The density across crystals of space group P6_3/mmc: locating a target value

For 9 crystals of space group P6_3/mmc, the density is computed candidate by candidate with PBE in VASP until one reaches 5.8 g/cm³ within 0.1 g/cm³. The mean atomic mass of each candidate is known beforehand and listed below.

| candidate | mean atomic mass (u) |
|---|---|
| K3Pd | 55.93 |
| BaCaP3 | 54.07 |
| SnSe | 98.84 |
| Sb2Se3 | 96.09 |
| Mg3CdS2 | 41.57 |
| Si3Ge | 39.22 |
| Tl | 204.38 |
| AlClF2 | 25.11 |
| Si2C3 | 18.44 |

For crystals of space group P6_3/mmc, a higher density is mostly found together with a higher mean atomic mass, according to earlier results. Candidates are chosen accordingly.

1. For AlClF2, the first candidate, the calculated density is 1.6 g/cm³.
2. The last value lies below the target. Moving to a higher mean atomic mass, SnSe (98.84 u) is calculated, and 4.8 g/cm³ is obtained.
3. The value falls short of the target. Tl, whose mean atomic mass is higher at 204.38 u, is calculated next. It gives 10.9 g/cm³.

The search ends without a match. Based on the results so far and the rule guiding the search, the sought crystal should have a mean atomic mass between 98.84 u and 204.38 u, but none of the untried candidates falls in this range. The closest result is that of SnSe, with 4.8 g/cm³.